This section concerns the pressure needed for the mean nearest-neighbour distance of Ga4As3P (Pm) to reach 2.3877 Å, within a tolerance of 0.0010 Å. I ran PBEsol calculations in VASP 6.6.1 at successive settings. Calculations can be carried out only at the following settings: 0, 0.5, 1, 1.5 and 2 GPa.

I began at 0 GPa and obtained 2.4033 Å. It is known that pressure usually brings the atoms closer together. As my value so far was too high, I moved to 1 GPa, where the calculation gave 2.3927 Å. The last two runs, joined by a straight line, point to about 1.47 GPa. At 1.5 GPa, the closest available setting, I obtained 2.3877 Å. The result agrees with the target within the tolerance, and the search was complete after three runs.

All runs described above are collected below in the order in which they were made.

| pressure (GPa) | mean nearest-neighbour distance (Å) |
|---|---|
| 0 | 2.4033 |
| 1 | 2.3927 |
| 1.5 | 2.3877 |